This search looks for an elastic constant C11 of 119.63 GPa, within 20.00 GPa, among 15 crystals that contain carbon. Each candidate is calculated in turn with MACE-MPA-0 in MACE 0.3.16. The table gives the formation energy of the candidates, taken from earlier calculations.

| candidate | formation energy (eV/atom) |
|---|---|
| HfV5CN5 (P3m1) | -0.875 |
| MgSnSeC (R3m) | 0.278 |
| Mn2FeC6N6 (P-31m) | 0.102 |
| ZrHf4C4O (R3m) | -1.379 |
| Nb4CS2N (P-3m1) | -0.908 |
| ZnSe3C (R-3c) | 0.230 |
| HfTaNb2C3 (R3m) | -0.635 |
| TaWC2 (P4/mmm) | -0.199 |
| Ca3TaAs2C (P-6m2) | -0.318 |
| Ba3C (P6_3/mcm) | 0.356 |
| TiWSiC (R3m) | -0.437 |
| ZrTa8AlC6 (P-6m2) | -0.581 |
| Ti2Al3C4 (P6_3/mmc) | -0.441 |
| TaNb3C4 (Pm-3m) | -0.572 |
| HfFe2C (Heusler) | 0.814 |

Earlier results for crystals that contain carbon show that a higher formation energy mostly goes with a lower elastic constant C11. This trend guides the choice of candidates. Our first candidate, TiWSiC, yields 330.56 GPa. Since the value is above the target, we try Mn2FeC6N6, with a higher formation energy of 0.102 eV/atom. This gives 108.77 GPa. The search is complete after two runs, as this crystal meets the target within the tolerance.